The task is to find which of 12 crystals that contain aluminium has an effective electron mass of 0.256 mₑ, within 0.020 mₑ. The effective electron mass is calculated for one candidate at a time, with PBEsol in Quantum ESPRESSO 7.5. Previous calculations provide the band gap of all candidates. The table below lists them.

\begin{tabular}{lr}
\hline
candidate & band gap (eV) \\
\hline
AlBi3O6 (Imm2) & 1.185 \\
Li3AlN2 (I4\_1/amd) & 0.502 \\
Sc2AlBiO6 (Cm) & 1.788 \\
AlIn3Cu4O8 (P2/m) & 0.532 \\
Al2GeSnO6 (R3) & 1.407 \\
YAlN2 (P-4m2) & 0.786 \\
AlBAsN (P3m1) & 0.343 \\
YAlO3 (R32) & 4.151 \\
Y3Al5N8 (Cm) & 1.796 \\
AlInCu2Te4 (I-4) & 0.538 \\
Sc4AlGa3O12 (R3) & 3.994 \\
AlPO4 (I-4) & 5.760 \\
\hline
\end{tabular}

Within crystals that contain aluminium, the effective electron mass is mostly larger where the band gap is larger. This rule from earlier results directs the search. Al2GeSnO6 is calculated first. It gives 0.697 mₑ. The target is lower than this. A smaller band gap is needed. AlBAsN, with 0.343 eV, yields 0.257 mₑ. This is within the tolerance. This crystal is the one sought.